For a set of 14 crystals that contain oxygen, the task is to find one with a density of states near the Fermi level of 0.65 states/eV per atom, within 0.03 states/eV per atom. Candidates are calculated one by one with r2SCAN+rVV10 in VASP. All structures used here had first been relaxed with r2SCAN+D3(BJ). Below, the table lists the mean atomic mass of each candidate, which is already known.

\begin{tabular}{lr}
\hline
candidate & mean atomic mass (u) \\
\hline
CuO2 (rutile) & 32 \\
CuO2 (R-3m) & 32 \\
ZnGa2GeO6 (P-6m2) & 37 \\
TiBrO (Pmmn) & 48 \\
Cu2GeSnO6 (Pmm2) & 41 \\
Hg2GeSnO5 (P3m1) & 75 \\
HfZnGa2O6 (P-6m2) & 48 \\
CuO2 (Cmcm) & 32 \\
SnO (P4/nmm) & 67 \\
CuO2 (I4\_1/amd) & 32 \\
CuSn3O4 (P4mm) & 60 \\
CuSnO2 (P4mm) & 54 \\
TiClO (Pmmn) & 33 \\
CoO2 (CdI2 type) & 30 \\
\hline
\end{tabular}

Among crystals that contain oxygen, a higher mean atomic mass has mostly come with a lower density of states near the Fermi level in earlier results. The search used this to decide which candidate to try.

Hg2GeSnO5 is calculated first, with a result of 0.16 states/eV per atom. The value lies below the target. The next candidate, CuSnO2, has a lower mean atomic mass of 54 u and gives 0.30 states/eV per atom. This is too low, so a crystal with a lower mean atomic mass is next: ZnGa2GeO6, whose mean atomic mass is 37 u. It gives 0.06 states/eV per atom. Against the rule of thumb, ZnGa2GeO6 gives a result further from the target. The mean atomic mass alone therefore does not decide the outcome, and the search goes on. Since the value is too low, the next candidate is CuO2 (rutile), with a lower mean atomic mass of 32 u. Its result is 0.66 states/eV per atom. The search stopped here, since this crystal gives the required value within the tolerance.